This search looked for a density of 4.971 g/cm³, within 0.100 g/cm³, among 12 crystals of space group Cmcm. The density was computed candidate by candidate with LDA in CP2K. Known values of the mean atomic mass for the candidates were as follows.

```
candidate  mean atomic mass (u)
InI                         121
CaSn                         79
CdAgAsO4                     51
InCl                         75
CdSe                         96
Al2O3                        20
ZrSi                         60
CrAsO4                       32
TiAl2O5                      23
InBr                         97
AlSb                         74
LaTe3                       130
```

The search drew on earlier results for crystals of space group Cmcm, in which a higher mean atomic mass mostly coincided with a higher density.

The first candidate was InBr, with a calculated density of 5.557 g/cm³.

The result lay above the target. The next candidate, AlSb, had a lower mean atomic mass (74 u) and gave 5.415 g/cm³.

Above target, so the search moved to a lower mean atomic mass: ZrSi (60 u) gave 5.869 g/cm³.

With ZrSi the result moved away from the target, contrary to the rule of thumb. More than the mean atomic mass was involved, so the search went on. Since the value exceeded the target, CrAsO4 was chosen for its lower mean atomic mass of 32 u. Its result was 4.967 g/cm³.

CrAsO4 met the target with 4.967 g/cm³, after four runs.